## Finding the strain along [001] under uniaxial stress at which Na2Se (antifluorite) reaches a target density

The task is to bring the density of Na2Se (antifluorite) to 2.654 g/cm³, within 0.004 g/cm³, by changing the strain along [001] under uniaxial stress. Each run is a PBEsol calculation in GPAW. The choice is limited to -3, -1.5, 0, +1.5 and +3 %. A run at a setting in between is not possible.

At 0 %, the first run gives 2.674 g/cm³. From physics we know that stretching a crystal usually lowers its density. The current value is too high, so we move to +1.5 %. The result is 2.653 g/cm³. The result at +1.5 %, 2.653 g/cm³, lies within the tolerance. We stop after two runs. If we interpolate between the runs, we get 2.654 g/cm³ exactly at about +1.43 %.